Target volume per atom of CdO (wurtzite): scan over strain along [11-20] under uniaxial stress

Calculations with PET-OMat-S in UPET were run for CdO (wurtzite) to find the strain along [11-20] under uniaxial stress giving a volume per atom of 16.997 Å³, within 0.006 Å³. Calculations were possible only at -2, -1, 0, +1 and +2 %, so the search was restricted to these settings.

A first run was made at 0 %. It gave 17.078 Å³. Because stretching a crystal usually gives it more volume, a value that was too high pointed towards -1 %. The run at -1 % gave 17.040 Å³.

Drawing a straight line through the last two results gave about -2.1 % for the target. The run at -2 %, the nearest possible setting, gave 16.995 Å³. With this result inside the tolerance, the search was complete after three runs.